At which strain along [1-100] under uniaxial stress does the transverse strain of RbFeMo2O8 (P-3m1) come to -1.02 %, within 0.20 %? Calculations with LDA in VASP answer this. The set of permitted settings is -3, -1.5, +1.5 and +3 %. Runs outside this set are not possible.

Run 1 at -3 %: 2.76 %. Status: too high. Because a crystal that is stretched in one direction usually shrinks across it, the search moves to -1.5 %, which yields 0.49 %. Correct direction, insufficient step. Next: +1.5 %. Result: -0.55 %. Drawing a straight line through the last two points puts the target near +2.9 %. The run at +3 %, the closest available setting, gives -1.08 %. The result meets the target of -1.02 % within tolerance. The search ends after four runs.

For reference, the runs described above are tabulated here in chronological order.

```
strain (%)  transverse strain (%)
-3                           2.76
-1.5                         0.49
1.5                         -0.55
3                           -1.08
```